**Finding the biaxial strain in the (100) plane that gives Si3Ge (P-4m2) a chosen mean nearest-neighbour distance**

We seek the biaxial strain in the (100) plane at which Si3Ge (P-4m2) has a mean nearest-neighbour distance of 2.354 Å, to within 0.002 Å, and we use Tersoff in LAMMPS 22 Jul 2025 to find it. We can run the calculation only at -1, 0, +1 and +2 %.

A first calculation at +1 % returns 2.376 Å. The value so far is too high. Since stretching a crystal usually moves its atoms apart, the next run moves to 0 %, which gives 2.367 Å. The last two runs, joined by a straight line, point to roughly -1.4 %. We choose -1 %, the nearest available setting, and find 2.354 Å. The result is close enough to the target of 2.354 Å, so no further run is needed.

The table that follows records each of these runs, arranged in the order in which they took place.

| strain (%) | mean nearest-neighbour distance (Å) |
|---|---|
| 1 | 2.376 |
| 0 | 2.367 |
| -1 | 2.354 |